At which thickness of a film with (100) faces does the work function of HfSi (Pnma) reach 3.519 eV, within 0.010 eV? Runs with rVV10 in VASP 6.6.1 answer this. The structures used here had earlier been relaxed with PBE. Only the settings 3.5, 6.9, 10.4 and 13.8 Å are available for calculation, and no values in between can be run.

First, 13.8 Å: the run gives 3.243 eV. The opening run, at the extreme setting, gave a value below the target. That leaves settings on a single side, and 10.4 Å came next, with a result of 3.245 eV. The step helped but fell short. Further on, at 6.9 Å, the result is 3.304 eV. The result moved the right way, though not far enough. At 3.5 Å, the next run gives 3.513 eV. Since the result is within the tolerance, the search ends.